Search over thickness of a film with (010) faces for a target mean nearest-neighbour distance of AgW2 (Fmmm)

The aim was to find the thickness of a film with (010) faces at which the mean nearest-neighbour distance of AgW2 (Fmmm) reached 2.7342 Å, within 0.0001 Å. Each run was an EAM calculation in LAMMPS. The calculations could be set up only at the following settings: 4.4, 6.6, 8.9 and 11.1 Å.

The first run, at 4.4 Å, gave 2.7132 Å.
Because the first run had already used an extreme setting and its value was too low, the search could only move in one direction. The next run used 6.6 Å, which gave 2.7319 Å.
Still short of the target, the search went further in the same direction, to 11.1 Å. The value there was 2.7342 Å.
The result matched the target of 2.7342 Å within the tolerance, and no further runs were made.